Among 13 crystals that contain tantalum, one with a density of states near the Fermi level of 0.43 states/eV per atom (tolerance 0.04 states/eV per atom) is wanted. Candidates are calculated singly with OFR2 in VASP 6.6.1. Structures come from an earlier relaxation with r2SCAN.

The mean atomic mass is available for each candidate beforehand:

\begin{tabular}{lr}
\hline
candidate & mean atomic mass (u) \\
\hline
Ta3WMo2 (P4/mmm) & 153.10 \\
Ta2VN3 (Amm2) & 75.81 \\
Ta2SiGe3 (C2) & 101.31 \\
Ta3Mo (Cmcm) & 159.70 \\
Ta2Co4Si3Ge (Amm2) & 75.45 \\
ZrTaNbRu3 (P4mm) & 111.38 \\
TaFePb2O6 (P4/mmm) & 74.72 \\
Hf2Ta3 (C2/m) & 179.97 \\
TaRuPb2O6 (P4/mmm) & 79.24 \\
TiTa2N3 (Amm2) & 75.30 \\
HfTaNbRu3 (P4mm) & 125.93 \\
Ta2WN3 (Amm2) & 97.96 \\
Ta2NbN3 (Amm2) & 82.80 \\
\hline
\end{tabular}

The choice of candidate follows a trend seen in earlier results for crystals that contain tantalum: a higher mean atomic mass mostly comes with a higher density of states near the Fermi level.

We start with Ta3Mo. Its density of states near the Fermi level comes out as 1.03 states/eV per atom.

That is too high, so a crystal with a lower mean atomic mass comes next: Ta2SiGe3, with a mean atomic mass of 101.31 u. It gives 0.29 states/eV per atom.

Joining the last two results by a straight line gives a mean atomic mass of about 112.36 u. ZrTaNbRu3, with 111.38 u, is nearest among those left and yields 0.93 states/eV per atom.

No untried candidate has a mean atomic mass between 101.31 u and 111.38 u, which is where the results and the search rule place the wanted crystal. The search therefore stops after three runs. Of all results, the one for Ta2SiGe3 came closest, at 0.29 states/eV per atom.